The question is at which pressure the mean nearest-neighbour distance of BaZrAl2O6 (P2_1/m) comes to 1.862 Å, within 0.001 Å. It was answered by calculations with PBEsol using VASP. Runs are restricted to the settings 0, 1.5, 3 and 6 GPa.

Initially, a value of 1.871 Å was obtained at 0 GPa. Because pressure usually brings the atoms closer together, a value that is too high indicates on which side the next setting should lie. Accordingly, 1.5 GPa was tried, with a result of 1.866 Å.

A linear estimate from the last two runs places the target near 2.7 GPa. The run was made at 3 GPa, the closest setting available, and gave 1.862 Å. This meets the target of 1.862 Å: at 3 GPa, 1.862 Å is obtained. The search required three runs.

All runs are summarized below in chronological order.

```
pressure (GPa)	mean nearest-neighbour distance (Å)
0	1.871
1.5	1.866
3	1.862
```